Using PBEsol in the unnamed plane-wave code, we search 13 films with (111) faces for one with a work function of 3.5 eV, allowing a deviation of 0.1 eV. Candidates are calculated one at a time.

From earlier calculations, the candidates have the following values of mean nearest-neighbour distance.

```
candidate     crystal structure                     film  mean nearest-neighbour distance (Å)
AlFe3(111)           Cu3Au type                   10.4 Å                               2.4848
Ti3Ag(111)           Cu3Au type                    4.7 Å                               2.7291
VIr3(111)            Cu3Au type                    4.4 Å                               2.4912
NaPb3(111)           Cu3Au type                    8.4 Å                               3.3681
CoNi6Cu(111)                  –   8 Å, Co at the surface                               2.4132
NiSi2(111)             fluorite                   15.6 Å                               2.3150
W2Mo9(111)                    –   10 Å, W at the surface                               2.5656
AuSn2(111)             fluorite                    3.9 Å                               2.8655
MnBe3(111)           Cu3Au type                   11.2 Å                               2.2102
CeAl3(111)           Cu3Au type                   14.9 Å                               2.9350
Ag2Mo9(111)                   –  10 Å, Ag at the surface                               2.6241
IrSn2(111)             fluorite                    3.7 Å                               2.7237
Th3Na(111)           Cu3Au type                   14.3 Å                               3.3852
```

Earlier results for films with (111) faces show that those with a larger mean nearest-neighbour distance mostly have a smaller work function. We use this to guide the choice of the next candidate. We begin with AuSn2(111). Its work function comes out as 4.2 eV. That is too high. Moving to a larger mean nearest-neighbour distance, we take NaPb3(111), whose mean nearest-neighbour distance is 3.3681 Å. Its result is 3.7 eV. Too high. The next choice is Th3Na(111), with a larger mean nearest-neighbour distance of 3.3852 Å, and it yields 3.5 eV. The search ends here, as this crystal matches what we were looking for.